Of 12 crystals that contain tellurium, which reaches a minimum optical phonon frequency of 51.4 cm⁻¹, within 2.0 cm⁻¹? Calculations with Stillinger-Weber in LAMMPS 22 Jul 2025 answer this, one candidate at a time. The mean atomic mass of each candidate is already known:

| candidate | structure | mean atomic mass (u) |
|---|---|---|
| Cd4HgTe4Se | Imm2 | 123.96 |
| ZnCd2Hg3Te6 | P3m1 | 138.13 |
| Zn5Te3Se2 | I-4m2 | 86.76 |
| Cd6TeS5 | P31m | 80.20 |
| Cd3HgTe3Se | R3m | 124.95 |
| Cd5Te4Se | I-4 | 115.14 |
| ZnHg7Te5Se3 | R3m | 146.53 |
| Zn4Hg4Te5S3 | P3m1 | 112.38 |
| Zn5HgTe3Se3 | P3m1 | 95.60 |
| CdHg6Te4Se3 | R3m | 147.38 |
| Zn2TeSe | Pmn2_1 | 84.33 |
| Zn3Cd2HgTe6 | P3m1 | 115.60 |

For crystals that contain tellurium, earlier results link a higher mean atomic mass to a lower minimum optical phonon frequency in most cases. The choice follows this rule.

1. CdHg6Te4Se3 is calculated first and gives 17.5 cm⁻¹.
2. The value falls short of the target, so the next candidate has a lower mean atomic mass. Zn3Cd2HgTe6, at 115.60 u, gives 23.1 cm⁻¹.
3. The result lies below the target, so Zn5Te3Se2 is tried next, as its mean atomic mass is lower (86.76 u). It gives 52.3 cm⁻¹.

This meets the target within the tolerance, so the search ends here with this crystal.